# LiIr (WC type): adjusting shear strain between [0001] and [11-20] to reach a given mean nearest-neighbour distance

This entry determines, by PBEsol calculations in Quantum ESPRESSO, the shear strain between [0001] and [11-20] at which LiIr (WC type) attains a mean nearest-neighbour distance of 2.5954 Å within 0.0020 Å. I can only run calculations at the following settings: 0, +2.25, +4.5 and +6.75 %.

Beginning with 0 %, I get 2.6385 Å. I began at an extreme setting, and the value came out too high. That leaves the settings on a single side, and of these I take +4.5 % next. The result is 2.6145 Å. A linear estimate from the last two runs puts the target near +8.1 %. I run at +6.75 %, the closest available setting, and get 2.5947 Å. The result falls inside the tolerance, and I stop the search at this point.